The aim is to find the pressure at which Si4GeC5 (R3m) has a volume per atom of 10.82 Å³ to within 0.03 Å³. Each run is a PBEsol calculation in VASP. No settings other than 0, 2.5, 5 and 10 GPa can be run.

The first run, at 0 GPa, gives 11.00 Å³. The search moves to 2.5 GPa, because the value is too high and pressure lowers the volume per atom. The result there is 10.82 Å³. This is within the tolerance, so the search ends after two runs.